Problem: determine the number of layers that gives CdCl2 (R-3m) a band gap of 3.54 eV ± 0.02 eV. Method: PBE+D3(BJ), as run in GPAW. The setting can take only the values 1, 2, 3 and 5 layers, and each run uses one of these.

A first calculation at 2 layers gives 3.73 eV. This is too high. One run does not show which direction to take, so a second run is made at 3 layers, giving 3.64 eV. Continuing in the same direction, the next run is at 5 layers, giving 3.54 eV. The result lies within the tolerance of the target value, and the search stops after three runs.